Adjusting strain along [110] under uniaxial stress to reach a target band gap in Sr2TiO4 (I4/mmm)

This entry records a search for the strain along [110] under uniaxial stress at which Sr2TiO4 (I4/mmm) has a band gap of 3.05 eV, to within 0.01 eV. All runs use HSE03 in VASP. Structural relaxation was carried out separately, with PBEsol, before the present calculations. It should be recorded that runs were possible at 0, +1.5, +3 and +4.5 % and at no other settings.

The first run, at 0 %, gave 3.18 eV.

Because the first run was made at the extreme setting and its result was too high, the search can proceed in one direction only. The run at +1.5 % followed and gave 3.14 eV.

According to a linear estimate based on the last two runs, the target lies at about +4.9 %. The nearest possible setting is +4.5 %, and it gave 3.05 eV.

The target is thus met within the tolerance, and the search concludes.